Goal: a band gap of 2.79 eV, within 0.10 eV, among 9 crystals of space group R32. The band gap comes from TPSS calculations in VASP 6.6.1, one candidate at a time. Structural relaxation was done beforehand with PBE.

The following table gives the known mean atomic mass for every candidate.

| candidate | mean atomic mass (u) |
|---|---|
| Au3Pb2Sb3O8 | 93.7 |
| SrAl2SnO6 | 35.6 |
| Hf3W3Sb2 | 166.3 |
| In5Sn | 115.5 |
| ScInO3 | 41.6 |
| SrHfAl2O6 | 41.6 |
| AlInO3 | 38.0 |
| HfAl2PbO6 | 53.6 |
| LaAl2BiO6 | 49.8 |

The choice is guided by earlier results for crystals of space group R32. In these, crystals with a higher mean atomic mass mostly have a smaller band gap.

HfAl2PbO6 is calculated first and gives 2.48 eV.

The result is below the target. I turn to a crystal with a lower mean atomic mass, ScInO3 (41.6 u), which gives 2.83 eV.

That matches the target of 2.79 eV, and the search stops after two runs.